Tuning the mean nearest-neighbour distance of ZnSe (wurtzite) by biaxial strain in the (0001) plane

The question is which biaxial strain in the (0001) plane brings the mean nearest-neighbour distance of ZnSe (wurtzite) to 2.452 Å, within 0.001 Å. It is answered by PET-OMat-S+D3(BJ) calculations carried out with UPET. Runs are available at -0.75, 0, +0.75 and +1.5 % and at no intermediate or further settings.

The run at +1.5 % is the first and gives 2.459 Å. Because stretching a crystal usually moves its atoms apart, a value that is too high indicates which side to search. The next setting was 0 %, and the result was 2.451 Å.

The result is within the tolerance, which ends the search. In total, two runs were needed. The interpolated setting that gives exactly 2.452 Å is about +0.187 %.